# Finding the strain along [001] under uniaxial stress that gives Ge3SnO8 (P2) a chosen uniaxial stress

For Ge3SnO8 (P2), we search for the strain along [001] under uniaxial stress that brings the uniaxial stress to 3.1 GPa, accepting any result within 0.7 GPa. All runs use r2SCAN in VASP. Runs are available at -2, -1, +1 and +2 % and at no other settings.

The first run, at -2 %, gives -7.0 GPa. The value obtained so far is too low. Since more stretching needs more tensile stress, the next run uses +1 %, which gives 3.4 GPa. That is within the tolerance, and the search stops here, after two runs in total. Interpolation between the runs puts the setting for 3.1 GPa itself at about +0.91 %.